**Selection of a crystal from crystals with the wurtzite structure for a set effective hole mass**

The question addressed was which of 10 crystals with the wurtzite structure would have an effective hole mass of 0.449 mₑ with a tolerance of 0.020 mₑ. Calculations with LDA in GPAW were performed on one candidate at a time.

The following table records the minimum direct gap of the candidates, taken from calculations made earlier.

| candidate | minimum direct gap (eV) |
|---|---|
| CdS | 1.02 |
| ZnO | 0.81 |
| GaP | 1.27 |
| InP | 0.67 |
| SiGe | 0.41 |
| AlP | 2.33 |
| MgS | 3.36 |
| GaN | 2.01 |
| BeS | 5.01 |
| GaAs | 0.46 |

Among crystals with the wurtzite structure, a larger minimum direct gap had been found mostly to go with a larger effective hole mass in earlier results. The search made use of this trend. The first candidate was MgS, whose effective hole mass came out as 0.668 mₑ. To lower the result, a candidate with a smaller minimum direct gap was selected, namely GaN (2.01 eV). It gave 0.406 mₑ. A straight line through the last two results put the target at a minimum direct gap of about 2.23 eV. Of the candidates left, AlP came nearest, at 2.33 eV, and it gave 0.439 mₑ. This crystal satisfied the requirement of 0.449 mₑ, and the search closed after three runs.